Which of 10 crystals that contain silicon has a Young's modulus of 94.00 GPa, within 5.00 GPa? To answer this, the Young's modulus is calculated for one candidate at a time with PET-OMAD-S in UPET. For each candidate, the formation energy is already known from previous calculations and is tabulated below.

| candidate | structure | formation energy (eV/atom) |
|---|---|---|
| NbW2Si6 | C2/m | -0.48 |
| Hf4SiC | Imma | -0.38 |
| LiAlSi | half-Heusler | -0.21 |
| La6MgSi | P4/mmm | -0.28 |
| ZrTi7Si8 | Pmmm | -0.61 |
| HfTiSi4 | Amm2 | -0.66 |
| SrSi2 | I4_1/amd | -0.43 |
| Hf3NbAlSi3 | Pm | -0.74 |
| Pt2SiGe | P2_1/m | -0.63 |
| ZrTi3Si2Ge2 | Pm | -0.80 |

In earlier results for crystals that contain silicon, a lower Young's modulus was mostly found where the formation energy was higher. This relation, limited to crystals that contain silicon, is used to select candidates.

The first candidate is La6MgSi, with a Young's modulus of 36.02 GPa. Too low, so the search moves to a lower formation energy. SrSi2, at -0.43 eV/atom, yields 92.39 GPa. Being within the tolerance, this crystal satisfies the search, and no further candidates are examined.